Which strain along [0001] under uniaxial stress puts the density of Zn2TeSe (P3m1) where we want it

The question is at which strain along [0001] under uniaxial stress the density of Zn2TeSe (P3m1) reaches 5.17 g/cm³, within 0.01 g/cm³. I answered it with SevenNet-l3i5 calculations in SevenNet 0.13.0. Only the following settings are available for the runs: 0, +1, +2 and +3 %.

The run at +1 % is the starting point, and it yields 5.22 g/cm³. The value so far is too high. Since stretching a crystal usually lowers its density, the next setting to try is +2 %, and that gives 5.19 g/cm³. Drawing a straight line through the last two points puts the target near +2.7 %. The closest setting I can use is +3 %, and it gives 5.16 g/cm³. That meets the target within the tolerance, and the search ends here.